Looking among crystals of space group R3m that contain carbon for one with a given density of states near the Fermi level

Here 10 crystals of space group R3m that contain carbon are screened for a density of states near the Fermi level of 0.20 states/eV per atom, with a tolerance of 0.01 states/eV per atom, by calculating one candidate after the other with rev-vdW-DF2 in VASP 6.6.1.

From earlier calculations, the mean nearest-neighbour distance of each candidate is already known:

| candidate | mean nearest-neighbour distance (Å) |
|---|---|
| GeSn3C6 | 1.88 |
| ZnTe2C | 2.25 |
| TiVCN | 2.08 |
| TiWCN | 2.13 |
| PtSiSnC | 2.12 |
| TaSi4SnC4 | 2.00 |
| TiNbCN | 2.16 |
| Si4GeC3 | 1.96 |
| HfSiSnC | 2.27 |
| TiTaCN | 2.16 |

The choice of candidates is guided by earlier results for crystals of space group R3m that contain carbon, in which a larger mean nearest-neighbour distance has mostly gone together with a higher density of states near the Fermi level.

1. Starting with TaSi4SnC4, the calculation gives 0.35 states/eV per atom.
2. The result is too high, so a crystal whose mean nearest-neighbour distance is smaller comes next. That is GeSn3C6 (1.88 Å), which gives 0.18 states/eV per atom.
3. The value falls short, so the next choice is Si4GeC3, whose mean nearest-neighbour distance of 1.96 Å is larger. Its result is 0.25 states/eV per atom.

Going by the results so far and the rule that guided the search, the crystal we want should have a mean nearest-neighbour distance somewhere between 1.88 Å and 1.96 Å, but none of the candidates still untried falls in that range. The closest result came from GeSn3C6, at 0.18 states/eV per atom, so this is where the search ends after three runs.